To find the pressure at which the lattice parameter c of TiTaO4 (Cmmm) is 2.966 Å, within 0.002 Å, I ran a series of calculations with PBEsol in SIESTA 5.4.2. Runs are possible only at 0, 2.5, 5, 7.5 and 10 GPa, so that is the set of settings to choose from.

I started at 0 GPa and got 2.986 Å. The value so far was too high, and since pressure usually shortens the lattice parameters, the next setting had to lie on the side that corrects this. I chose 2.5 GPa, which gave 2.975 Å.

The last two runs, joined by a straight line, point to about 4.5 GPa. I ran the nearest setting available, 5 GPa, which came out at 2.965 Å. Since this lies within the tolerance, the search was complete after three runs.